Our question: at what strain along [100] under uniaxial stress does the density of ZnCdW2O8 (P2) reach 7.87 g/cm³, within 0.01 g/cm³? We answer it with PET-MAD-S 1.6 calculations in UPET. The available settings are -1.2, 0, +1.2 and +2.4 %. No values in between can be computed here.

Run one, at 0 %, gives 7.93 g/cm³.

So far the value is too high. Since stretching a crystal usually lowers its density, the search moves to +1.2 %. That run gives 7.90 g/cm³.

A linear estimate from the last two runs puts the target near +2.4 %. We take the closest setting we have, +2.4 %. The result is 7.87 g/cm³.

That is within the tolerance, so the search ends.